The aim is to identify, among 10 crystals that contain selenium, one with a volume per atom of 27.19 Å³ (within 0.10 Å³), calculating candidates one after another with PBE in GPAW. Already available for all candidates is the mean atomic mass, as listed here.

| candidate | structure | mean atomic mass (u) |
|---|---|---|
| SnPb2SeS2 | Cm | 113 |
| In4TeSeS4 | P1 | 79 |
| Sc2GeSe4 | I-4m2 | 68 |
| Ge4Te3Se | Pm-3m | 94 |
| Sn2Pb2SeS3 | P4/mmm | 103 |
| Zr2TiSe6 | P-3m1 | 78 |
| Sn6Te3Se2S | C2 | 107 |
| AlGaSe3 | Cc | 67 |
| Cd8SeS7 | P3m1 | 75 |
| Na4Bi3SbSe8 | R-3m | 92 |

Among crystals that contain selenium, a higher mean atomic mass has mostly gone with a larger volume per atom in earlier results, and the choice of candidates follows this trend. First in line is AlGaSe3, yielding 26.17 Å³. Since the value falls short, a candidate with a higher mean atomic mass comes next. That is Cd8SeS7 (75 u), which gives 26.32 Å³. Since the value is below the target, the next choice is In4TeSeS4, whose mean atomic mass is higher at 79 u. The result is 25.13 Å³. Contrary to the rule of thumb, the value for In4TeSeS4 lies further from the target, which indicates that the mean atomic mass alone does not decide the outcome. Since the value is below the target, the next choice is Na4Bi3SbSe8, whose mean atomic mass is higher at 92 u. The result is 27.17 Å³. Because this result lies within the tolerance, this crystal is the one sought, identified after four runs.